# The electron affinity of SnC (zinc blende) as a function of thickness of a hydrogen-capped film with (110) faces: locating a target value

At which thickness of a hydrogen-capped film with (110) faces does SnC (zinc blende) reach an electron affinity of 2.246 eV, within 0.009 eV? We determine this by r2SCAN calculations with VASP 6.6.1. The calculations used structures that had first been relaxed with PBEsol. No settings other than 3.6, 5.3, 7.1 and 8.9 Å can be used for a run.

Run 1 is made at 3.6 Å. Result: 1.813 eV.

We started at the edge of the range of settings, and the value obtained there falls short of the target. This leaves only one side open. The second step therefore takes 5.3 Å, and the calculation returns 2.252 eV. This lies within the tolerance around the target of 2.246 eV, so the search ends after two runs.